We look for the pressure that brings the mean nearest-neighbour distance of AlIn2N3 (P-3m1) to 2.1801 Å, within 0.0030 Å, using revPBE+D3(BJ) calculations in CP2K. Each candidate setting must come from this list: 0, 2, 4 and 8 GPa.

The search opens at 0 GPa with a result of 2.1999 Å. So far the result is too high, and physics points the way: pressure usually brings the atoms closer together. The search therefore tries 4 GPa and obtains 2.1857 Å. The last step went the right way but not far enough, so we move on to 8 GPa. It gives 2.1727 Å. Between 4 GPa and 8 GPa, which are adjacent settings, the result passes through 2.1801 Å somewhere, but neither setting lands close enough. 4 GPa gets nearest, at 2.1857 Å. A straight-line estimate places the crossing at about 5.7 GPa.